Here, 12 crystals of space group R3 are candidates for a formation energy of -2.89 eV/atom, with a tolerance of 0.09 eV/atom. Their formation energies are calculated singly with PBEsol, run in VASP, until one fits.

The following table gives the volume per atom for every candidate, taken from earlier calculations.

```
candidate   volume per atom (Å³)
Li2ZnCdF6                 11.108
HfZn2GeO6                 10.479
KLiTa2S6                  20.607
LuGa2InO6                 11.292
TiIn3O6                   12.300
ZrTiMn2O6                 11.264
Zn6TeSeS4                 21.082
GaAuSn2O6                 11.966
LaAl2GaO6                 10.387
Zr3Nb3SnSb                19.689
Ge7Sn5                    27.514
Ru4SiGe3                  13.801
```

In crystals of space group R3, as earlier calculations show, a larger volume per atom mostly coincides with a higher formation energy. The search takes this tendency as its guide. Beginning with Ge7Sn5, the formation energy is found to be 0.05 eV/atom. The last result lies above the target, which points to a crystal with a smaller volume per atom. Li2ZnCdF6, at 11.108 Å³, produces -2.51 eV/atom. Too high, then. Moving to a smaller volume per atom leads to LaAl2GaO6 (10.387 Å³), for which the calculation returns -2.85 eV/atom. This crystal fulfils the requirement, and no further candidates need to be examined.